Screening crystals that contain lanthanum by density of states near the Fermi level

Among 13 crystals that contain lanthanum, I looked for one with a density of states near the Fermi level of 0.400 states/eV per atom, within 0.030 states/eV per atom. I calculated the density of states near the Fermi level with PBE in SIESTA, one candidate at a time. Here are the candidates with their mean nearest-neighbour distance, as found in earlier calculations:

```
candidate  structure  mean nearest-neighbour distance (Å)
LaInAu         P-62m                                3.041
La2Ni2I        P-6m2                                2.871
LaTiSO2       P4/mmm                                2.248
Ba3LaBi2        Immm                                3.608
La2Al3Pb        Pmm2                                2.845
La3AlC         Pm-3m                                2.833
LaAg       CsCl type                                3.290
LaMoN3          P4mm                                2.031
LaHg       CsCl type                                3.361
LaNi2Ge2      I4/mmm                                2.578
La2ScTiO6      Fm-3m                                2.147
La2Ru2I     P6_3/mmc                                2.980
La2Be3Sb4      P-6m2                                2.594
```

Earlier results show that, among crystals that contain lanthanum, a larger mean nearest-neighbour distance mostly goes with a higher density of states near the Fermi level. This guided which candidate I tried next.

I started with Ba3LaBi2, whose density of states near the Fermi level came out as 0.959 states/eV per atom. That is too high, so I moved to a crystal with a smaller mean nearest-neighbour distance: La2Ni2I, at 2.871 Å. It gave 1.020 states/eV per atom. Against the rule of thumb, La2Ni2I took the value further from the target. The mean nearest-neighbour distance evidently does not decide everything, but I continued the search. Since the result was too high, the next candidate needed a smaller mean nearest-neighbour distance. I chose LaMoN3, with 2.031 Å, and got 0.104 states/eV per atom. A straight line through the last two results puts the target at a mean nearest-neighbour distance of about 2.302 Å. Of the candidates left, LaTiSO2 comes nearest with 2.248 Å, and it gave 0.389 states/eV per atom. The value is close enough to 0.400 states/eV per atom, so this crystal is the one I wanted, found after four runs.